Among 10 crystals of space group Cmmm, the aim is one with a density of 5.986 g/cm³, within 0.300 g/cm³. Candidates are calculated one after another with PBEsol in VASP. The mean atomic mass of each candidate is already known and is listed below.

| candidate | mean atomic mass (u) |
|---|---|
| RhIrO4 | 60 |
| ZrTiNi4Si4 | 49 |
| Fe3Co | 57 |
| NbMo3O8 | 42 |
| TaWSi4 | 80 |
| TiNb7N8 | 51 |
| Al6Cu2Ru | 43 |
| ZrHf3N4 | 85 |
| MnCrF4 | 30 |
| TiPt2 | 146 |

In earlier results for crystals of space group Cmmm, the density was mostly higher where the mean atomic mass was higher. I took this as the guide for the search.

MnCrF4 comes first. The calculation gives 4.051 g/cm³. Below the target. ZrTiNi4Si4 has a higher mean atomic mass, 49 u, and gives 6.181 g/cm³. This is the crystal in question. The search is finished after two runs.